This search looks for the strain along [1-100] under uniaxial stress that brings the density of In5Au6Bi (R32) to 11.81 g/cm³ (tolerance 0.01 g/cm³). Calculations use r2SCAN in the unnamed plane-wave code. The available settings are limited to 0, +1.5, +3 and +4.5 %, and the answer must be sought among these.

The first run, at 0 %, gives 11.87 g/cm³. The value so far is too high. Since stretching a crystal usually lowers its density, the next run uses +1.5 %, which gives 11.84 g/cm³.

Going by a linear estimate, about +3.0 %. The nearest setting is +3 %, giving 11.81 g/cm³. That matches 11.81 g/cm³ within the tolerance. Search finished.

To keep track, the runs just described are listed here in the order they were made.

| strain (%) | density (g/cm³) |
|---|---|
| 0 | 11.87 |
| 1.5 | 11.84 |
| 3 | 11.81 |